Search among crystals of space group P6_3mc for a target maximum zone-centre phonon frequency without LO shift

Search over 10 crystals of space group P6_3mc for a maximum zone-centre phonon frequency without LO shift of 299.3 cm⁻¹, within 20.0 cm⁻¹. Method: PET-OMat-S+D3(BJ). Program: UPET. One candidate per run.

The mean atomic mass is known for all candidates and is given here.

```json
[
  {"candidate": "VInC2", "mean atomic mass (u)": 47},
  {"candidate": "TaInC2", "mean atomic mass (u)": 80},
  {"candidate": "SnS2", "mean atomic mass (u)": 61},
  {"candidate": "MgZnSe2", "mean atomic mass (u)": 62},
  {"candidate": "SnSeS", "mean atomic mass (u)": 77},
  {"candidate": "Al2SeS", "mean atomic mass (u)": 41},
  {"candidate": "Ga2TeSe", "mean atomic mass (u)": 87},
  {"candidate": "NbInC2", "mean atomic mass (u)": 58},
  {"candidate": "GaInTe2", "mean atomic mass (u)": 110},
  {"candidate": "MoSeS", "mean atomic mass (u)": 69}
]
```

For crystals of space group P6_3mc, earlier results indicate that the maximum zone-centre phonon frequency without LO shift is mostly lower where the mean atomic mass is higher. The search uses this to decide which candidate to try. The first candidate is GaInTe2. Its maximum zone-centre phonon frequency without LO shift is 240.3 cm⁻¹. That is too low. So the next candidate has a lower mean atomic mass: Ga2TeSe, with 87 u. It gives 285.9 cm⁻¹. This is the crystal searched for. The search ends.